We wish to identify which of 13 crystals that contain selenium comes within 0.06 eV of a band gap of 1.85 eV. Each candidate is calculated separately in GPAW with GLLB-SC. The geometry of each crystal was fixed in advance by a relaxation with PBEsol. Before we begin, we collect the known values of mean atomic mass for all candidates in a table.

```json
[
  {"candidate": "Zn6Te2SeS3", "structure": "Pmm2", "mean atomic mass (u)": 68.6},
  {"candidate": "Ga2CdSe4", "structure": "Aem2", "mean atomic mass (u)": 81.1},
  {"candidate": "Zn3Te2Se", "structure": "I-4m2", "mean atomic mass (u)": 88.4},
  {"candidate": "In2CdSe4", "structure": "Aem2", "mean atomic mass (u)": 94.0},
  {"candidate": "Hg3PbTe2Se2", "structure": "Cm", "mean atomic mass (u)": 152.8},
  {"candidate": "BaSeS3", "structure": "P2_1/m", "mean atomic mass (u)": 62.5},
  {"candidate": "Cd4Se3S", "structure": "P-43m", "mean atomic mass (u)": 89.8},
  {"candidate": "RuSe2", "structure": "Pnnm", "mean atomic mass (u)": 86.3},
  {"candidate": "CdPbSeS", "structure": "R3m", "mean atomic mass (u)": 107.7},
  {"candidate": "Cd3Se2S", "structure": "Cm", "mean atomic mass (u)": 87.9},
  {"candidate": "Cd4TeSe3", "structure": "P3m1", "mean atomic mass (u)": 101.8},
  {"candidate": "Cd4TeSeS2", "structure": "I-42m", "mean atomic mass (u)": 90.0},
  {"candidate": "Sr2SeS", "structure": "P4/mmm", "mean atomic mass (u)": 71.6}
]
```

To choose among the candidates, we can draw on earlier results for crystals that contain selenium. In these, crystals with a higher mean atomic mass mostly have a smaller band gap.

Our starting candidate is RuSe2, whose band gap is found to be 1.17 eV. The result lies below the target. We therefore turn to Sr2SeS, which has a lower mean atomic mass of 71.6 u, and obtain 4.50 eV. A linear estimate from the last two results suggests a mean atomic mass of roughly 83.3 u. Among those left, Ga2CdSe4 is the nearest, at 81.1 u. Its result is 1.86 eV. This crystal therefore meets the target of 1.85 eV, and the search is complete. It took three runs.